This page records a search for the strain along [100] under uniaxial stress that gives Cd4TeSe2S (Pmm2) a density of 5.236 g/cm³, within 0.005 g/cm³. All runs were made with PBE in VASP 6.6.1. Runs may be carried out at -3, -1.5, 0, +1.5 and +3 %, and at no other settings.

A starting run at 0 % yields 5.259 g/cm³. It is known that stretching a crystal usually lowers its density. With the current value too high, the search was therefore moved to +3 %, which gave 5.214 g/cm³.

About +1.5 % is obtained as a linear estimate from the last two runs. +1.5 % is the nearest setting available, and 5.235 g/cm³ is found there. The target of 5.236 g/cm³ is reached within the tolerance. No further settings were tried.